Tuning the density of ZrSe2 (CdI2 type) by pressure

I wanted to find the pressure at which ZrSe2 (CdI2 type) had a density of 9.00 g/cm³, to within 0.20 g/cm³, and ran PBEsol calculations in the unnamed code to find it. Runs were possible at -2, -1, 0, 0.9, 1.8, 2.1, 4.2, 4.5, 9, 15, 18, 22.5, 30, 45 and 60 GPa and at no other settings.

My first run was at 0 GPa. It gave 6.10 g/cm³.

With the result too low, I used the fact that pressure raises the density to pick the side of the next step. 15 GPa gave 7.40 g/cm³.

A straight line through the last two runs reached the target at about 33.46 GPa. The nearest available setting was 30 GPa, which gave 8.26 g/cm³.

From a linear estimate based on the last two runs, the target lay at about 42.91 GPa. I used 45 GPa, the nearest setting available, and got 8.95 g/cm³.

The result was within the tolerance, which ended the search after four runs.